The task is to find, among 13 crystals that contain nitrogen, a crystal whose minimum direct gap is 0.582 eV within 0.100 eV. Calculations with HSE06 in VASP treat one candidate after another. All structures were taken after a relaxation with r2SCAN.

Below, the mean atomic mass is listed for each candidate. These values are already known.

| candidate | mean atomic mass (u) |
|---|---|
| InBPN (P3m1) | 43 |
| TaSN (P2_1/c) | 76 |
| AlGa3TlN5 (R3m) | 51 |
| Zr3Si3N8 (P-6) | 34 |
| ScAl3N4 (Pm) | 23 |
| GaN (zinc blende) | 42 |
| AlB2PN2 (P3m1) | 18 |
| GaBAsN (Pmn2_1) | 42 |
| YIn3N4 (Pm-3m) | 61 |
| GaAlN2 (P-4m2) | 31 |
| Y2AlInN4 (P3m1) | 47 |
| ScGa3N4 (Pm) | 39 |
| ScGaIn2N4 (Pm) | 50 |

Within crystals that contain nitrogen, earlier results link a higher mean atomic mass to a smaller minimum direct gap in most cases. This points the search to the next candidate.

For GaN, calculated first, the result is 3.052 eV. This is too high, so a crystal with a higher mean atomic mass is next: TaSN, with 76 u. It gives 0.643 eV. This crystal is therefore the one sought, and the search ends after two runs.